Finding a target Young's modulus among crystals of space group P3m1 that contain nitrogen

Which of 12 crystals of space group P3m1 that contain nitrogen has a Young's modulus of 309.3 GPa, within 7.0 GPa? The Young's modulus is calculated with r2SCAN in the unnamed plane-wave code, one candidate at a time. The table below gives the formation energy of every candidate. These values come from earlier calculations.

```
candidate  formation energy (eV/atom)
Hf2TaC2N                       -1.231
Y3Sc2InN6                      -1.663
AlIn3N4                        -0.386
HfMoN                          -0.846
MgSiN2                         -0.995
AlIn3As3N                      -0.211
ZrMoN                          -0.811
TiMoN                          -0.943
Al2GaN3                        -1.300
GaInN2                         -0.292
Al2PN                          -0.814
ZrNbN                          -1.162
```

Among crystals of space group P3m1 that contain nitrogen, earlier results link a higher formation energy to a lower Young's modulus in most cases. This guides the search. The search begins with AlIn3As3N, which gives a Young's modulus of 81.2 GPa. This is too low. So a crystal with a lower formation energy is next: ZrNbN, with a formation energy of -1.162 eV/atom. It gives 275.5 GPa. A linear estimate from the last two results points to a formation energy near -1.327 eV/atom. The closest remaining candidate is Al2GaN3 (-1.300 eV/atom). Its result is 313.4 GPa. This is the crystal that was looked for. The search took three runs.